We want the volume per atom of In2Ge2O7 (C2/m) to come to 12.797 Å³, give or take 0.030 Å³, by changing the pressure. Each run is a calculation with PBEsol in GPAW 26.7.0. Only the following settings are available for runs: 0, 1.5, 3 and 6 GPa.

At 0 GPa, the starting point, the result is 13.076 Å³. Here pressure lowers the volume per atom. With the value so far too high, that places the next run at 3 GPa, and the result there is 12.800 Å³. This result is close enough to the target of 12.797 Å³, and we stop here after two runs.